# Setting biaxial strain in the (0001) plane to reach a chosen mean nearest-neighbour distance in SiGe5Sn3C9 (P31m)

At which biaxial strain in the (0001) plane does the mean nearest-neighbour distance of SiGe5Sn3C9 (P31m) reach 2.008 Å, within 0.002 Å? This is determined here through SevenNet-0 calculations in SevenNet. The admissible settings are limited to -2, -1, 0, +1 and +2 %.

The first run, at 0 %, gives 2.015 Å. At this stage the result is too high. It is known that stretching a crystal usually moves its atoms apart. The search therefore moves to -1 %, where the value is 2.007 Å. The value is sufficiently close to the target of 2.008 Å, and the search is complete after two runs. Interpolation between the calculated points gives about -0.88 % for a value of exactly 2.008 Å.